Finding a suitable density of states near the Fermi level among crystals of two elements

We ask which of 11 crystals of two elements has a density of states near the Fermi level of 0.791 states/eV per atom, within 0.040 states/eV per atom. The density of states near the Fermi level is calculated with PW91 in FLEUR, one candidate at a time. Structural relaxation had been carried out beforehand with r2SCAN, and these structures were used without change.

We start from the mean atomic mass of the candidates, which is known and listed here.

```
candidate    structure  mean atomic mass (u)
Rh3Mo2           P-3m1                100.13
TiGe2             Immm                 64.38
Ta3Ge5          P4/mmm                113.25
Ru3Mo2           P-3m1                 99.02
Ta3Si5          P4/mmm                 85.41
NbN        zinc blende                 53.46
InSn3            Fm-3m                117.74
Li3In2            R-3m                 50.09
Ru2Mo           I4/mmm                 99.36
RuMo             P-3m1                 98.51
ZrC2            P6/mmm                 38.42
```

For crystals of two elements, earlier results indicate that the density of states near the Fermi level is mostly higher where the mean atomic mass is higher. This relation helps in choosing which candidate to try.

1. Starting with NbN, we obtain a density of states near the Fermi level of 0.705 states/eV per atom.
2. This is too low, so a crystal with a higher mean atomic mass is chosen next: TiGe2, with a mean atomic mass of 64.38 u. It gives 0.577 states/eV per atom.
3. Against the guiding tendency, TiGe2 ends up further from the target, a reminder that the mean atomic mass is not all that counts. We carry on. Being below the target, this result leads us to Ta3Si5, which has a higher mean atomic mass of 85.41 u. The calculation returns 0.782 states/eV per atom.

With Ta3Si5 at 0.782 states/eV per atom, the target is met.